Searching crystals with the antifluorite structure for a target maximum zone-centre phonon frequency without LO shift

This protocol describes a search through 10 crystals with the antifluorite structure for a maximum zone-centre phonon frequency without LO shift of 161.78 cm⁻¹, within 8.00 cm⁻¹. The candidates are calculated one by one with GPAW at the PBE level. Previous calculations provide the bulk modulus of all candidates, and we summarise them in the table that follows.

| candidate | bulk modulus (GPa) |
|---|---|
| Ti2Co | 131 |
| Hg2Pt | 80 |
| Mg2Pt | 69 |
| Al2Cu | 95 |
| Al2Pd | 110 |
| Mg2Ge | 50 |
| Ru2P | 243 |
| Hg2Sn | 33 |
| Al2Au | 105 |
| Pd2Si | 159 |

For crystals with the antifluorite structure, earlier results indicate that the maximum zone-centre phonon frequency without LO shift is mostly higher when the bulk modulus is higher. The next candidate is chosen with this in mind. We start with Pd2Si and obtain a maximum zone-centre phonon frequency without LO shift of 306.48 cm⁻¹. That is too high, so a crystal with a lower bulk modulus is next: Mg2Pt, with a bulk modulus of 69 GPa. It gives 268.36 cm⁻¹. The result is above the target. We therefore choose a candidate with a lower bulk modulus, namely Hg2Sn (33 GPa), and obtain 73.69 cm⁻¹. Linear estimate from the last two points: a bulk modulus of about 49 GPa. The closest remaining candidate is Mg2Ge, at 50 GPa, and it yields 248.18 cm⁻¹. After four runs, the search comes to an end without finding the crystal. With a target of 161.78 cm⁻¹, the results and the guiding rule narrow the bulk modulus to the range from 33 GPa to 50 GPa. None of the candidates not yet computed lies inside it. The result closest to the target was that of Mg2Ge, at 248.18 cm⁻¹.